The search concerns TiO2 (I4_1/amd) and asks which strain along [100] under uniaxial stress brings its mean nearest-neighbour distance to 1.9449 Å, within 0.0007 Å. The answer is obtained from LAK calculations in VASP 6.6.1. Calculations are available only at -1.5, -1, -0.5 and 0 %.

The first run, at -1 %, gives 1.9406 Å. Because stretching a crystal usually moves its atoms apart, a value that is too low points to 0 % as the next setting. This run gives 1.9498 Å.

A straight line through the last two runs reaches the target at about -0.53 %. The nearest available setting lies at -0.5 %, where the result is 1.9452 Å. This is within the tolerance of the target, and the search ends here.